The search covers 12 crystals that contain strontium, with a target mean nearest-neighbour distance of 2.2615 Å and a tolerance of 0.0500 Å. The mean nearest-neighbour distance of one candidate at a time is calculated with MACE-MPA-0 in MACE. The candidates and their known mean atomic mass are as follows.

```
candidate             mean atomic mass (u)
SrLiNb2O6 (Cmmm)                        38
SrICl (half-Heusler)                    83
Sr3CaPtO6 (R-3c)                        54
SrCd2SbP (P3m1)                         93
BaSrZr2O6 (Pm)                          50
SrHfNi4Si4 (C2/m)                       61
SrSnO3 (I4/mcm)                         51
BaSrGe2S6 (P-6m2)                       56
SrCaCd2 (Heusler)                       88
Sr3ZrHfTiO9 (Amm2)                      48
SrCu2Sb2 (P-3m1)                        92
SrAg2As2 (I4/mmm)                       91
```

In earlier results for crystals that contain strontium, the mean nearest-neighbour distance is mostly larger when the mean atomic mass is higher. This relation is used to select the next candidate.

The calculation for SrLiNb2O6, chosen first, gives a mean nearest-neighbour distance of 2.1368 Å. Since the value falls short of the target, a crystal with a higher mean atomic mass is chosen next. This is Sr3ZrHfTiO9, at 48 u, which gives 2.1447 Å. With the result too low, the search turns to a higher mean atomic mass. Sr3CaPtO6, with 54 u, gives 2.2361 Å. The result agrees with the target of 2.2615 Å within the tolerance. The search ends with this crystal.